The aim is to find the biaxial strain in the (001) plane at which the minimum optical phonon frequency of NaBiBr2F2 (P4mm) comes to 49.22 cm⁻¹, within 1.00 cm⁻¹, using PBEsol calculations in SIESTA. Calculations can be carried out only at the following settings: -1, 0, +1 and +2 %.

The search starts at 0 %, which gives 38.92 cm⁻¹.

The result lies below the target, but one run cannot tell which way to move. At −1 %, the second run gives 48.90 cm⁻¹. That result lies within the tolerance, so the search stops here after two runs.